Identifying a crystal among crystals that contain sulfur with a required minimum direct gap

This brief records a search among 11 crystals that contain sulfur for a minimum direct gap of 1.503 eV (tolerance 0.050 eV). Each candidate is calculated in turn with GPAW at the PBEsol+D3(BJ) level. All calculations start from geometries previously relaxed with PBE+D3(BJ).

The candidates and their mean atomic mass, which is already known, are given below.

| candidate | structure | mean atomic mass (u) |
|---|---|---|
| Ga8Se7S | P3m1 | 71.4 |
| GaIn3Se2S2 | P3m1 | 79.5 |
| Bi2TeSeS | R3m | 131.3 |
| Ga6In2Se5S3 | P3m1 | 71.2 |
| GaS | P6_3mc | 50.9 |
| AlS | P6_3mc | 29.5 |
| InS | P6_3mc | 73.4 |
| As2S3 | P-1 | 49.2 |
| CaBiS2F | P4/nmm | 66.4 |
| In2SeS | P6_3mc | 85.2 |
| In4Se3S | Pm | 91.0 |

Among crystals that contain sulfur, a higher mean atomic mass has in earlier results mostly gone together with a smaller minimum direct gap. The search makes use of this tendency.

For the first candidate, In2SeS, the minimum direct gap comes out as 0.470 eV.

The value lies below the target. Moving to a lower mean atomic mass, the next choice is As2S3 (mean atomic mass: 49.2 u), with the result 1.692 eV.

A straight line through the last two results puts the target at a mean atomic mass of about 54.8 u. Of the remaining candidates, GaS comes closest (50.9 u), and it gives 1.515 eV.

With this result inside the tolerance, the crystal is identified and the search stops.